Which of 11 crystals that contain aluminium has an effective electron mass of 0.275 mₑ, within 0.020 mₑ? The effective electron mass is calculated for one candidate at a time with PBEsol in ABINIT.

The minimum direct gap of each candidate is known from previous calculations:

| candidate | minimum direct gap (eV) |
|---|---|
| Sc2AlBiO6 (R3) | 2.568 |
| AlIn2AsP2 (I-4m2) | 0.845 |
| AlN (rock salt) | 5.652 |
| AlGaCu2O4 (Pnnm) | 1.482 |
| AlGaIn2S6 (P-6m2) | 0.365 |
| AlAg2BS4 (I-4) | 2.153 |
| AlGa2Sb2P (I-4m2) | 0.525 |
| Al2O3 (R-3c) | 5.958 |
| TaAlGe2O6 (Fm-3m) | 1.992 |
| Zn2Al2O5 (P6_3/mmc) | 2.050 |
| Al2BP3 (P3m1) | 1.205 |

In earlier results for crystals that contain aluminium, the effective electron mass is mostly larger when the minimum direct gap is larger. This is used to choose the next candidate.

1. The first candidate is AlGaIn2S6, with a calculated effective electron mass of 0.087 mₑ.
2. The value is below the target, so Zn2Al2O5 comes next. Its minimum direct gap, 2.050 eV, is larger, and its result is 0.296 mₑ.
3. From the last two points, a linear estimate points to a minimum direct gap of roughly 1.881 eV. TaAlGe2O6, with 1.992 eV, is the nearest candidate left. Its result is 0.272 mₑ.

It matches the target of 0.275 mₑ. Search complete after three runs.